The task is to find the biaxial strain in the (10-10) plane at which the in-plane stress of CoCu (WC type) reaches 2.2 GPa, within 0.4 GPa. Each run is a PBE calculation in VASP. The set of permitted settings is limited to -1.6, -0.8, +0.8 and +1.6 %.

The initial run is made at −0.8 % and gives −2.3 GPa. The current value is too low. Since more stretching needs more tensile stress, the next run uses +1.6 %, which gives 4.2 GPa. A straight line through the last two runs reaches the target at about +0.86 %. The nearest available setting is +0.8 %, which gives 2.2 GPa. That lies within the tolerance, which ends the search.